**Exercise: the volume per atom of Mg2Cd3Te5 (R3m) as a function of the biaxial strain in the (0001) plane**

Using UPET and PET-OMAD-S, we search for the biaxial strain in the (0001) plane at which Mg2Cd3Te5 (R3m) reaches a volume per atom of 34.354 Å³ within 0.060 Å³. Calculations are available only at the following settings: 0, +0.8, +1.6 and +2.4 %.

At 0 %, the first result is 33.880 Å³. Recall that stretching a crystal usually gives it more volume. The value so far being too low, the next run takes +1.6 %, and the result is 34.504 Å³. With the target between the values for 0 % and +1.6 %, we choose +0.8 % in between and find 34.184 Å³. Since +0.8 % and +1.6 % are neighbours and their results straddle 34.354 Å³ without either falling within the tolerance, no available setting fits. The best we can do is +1.6 %, at 34.504 Å³. Drawing a straight line between the two results, the target is reached at about +1.23 %.